The task is to pick out, from 12 films with (100) faces, one with an ionisation energy of 4.8 eV within 0.1 eV. The candidates are calculated singly with HSE06@PBE in GPAW. All geometries come from an earlier relaxation with PBE. From previous calculations we know the band gap for every candidate. Here they are:

| candidate | crystal structure | film | band gap (eV) |
|---|---|---|---|
| Si3Pb2C5(100) | C2 | 11.2 Å | 1.39 |
| ZrSiO4(100) | I-4m2 | 3.8 Å | 5.50 |
| HfO2(100) | P4_2/nmc | 10.8 Å | 5.52 |
| LiBeP(100) | P4/nmm | 9.0 Å | 2.02 |
| PbSbBrO2(100) | I4mm | 3.9 Å | 3.52 |
| Te5Se(100) | C2 | 5.8 Å | 0.42 |
| Y2Si3N4O3(100) | P-42_1m | 11.5 Å | 2.87 |
| Al3AsP2(100) | I-4m2 | 9.9 Å | 1.58 |
| Bi2Se3(100) | Pnma | 5.8 Å | 1.57 |
| SrAgSeF(100) | P4/nmm | 8.4 Å | 1.67 |
| AlGa2SbAs2(100) | Imm2 | 8.4 Å | 1.32 |
| Ga2AsP(100) | C2/m | 13.1 Å | 0.70 |

Earlier results for films with (100) faces show that those with a larger band gap mostly have a higher ionisation energy. We use this to guide the choice.

We began with Si3Pb2C5(100), whose ionisation energy comes out at 4.4 eV. Too low. Going to a larger band gap, we tried LiBeP(100) (2.02 eV) and got 4.8 eV. This crystal meets the target of 4.8 eV, which completes the search.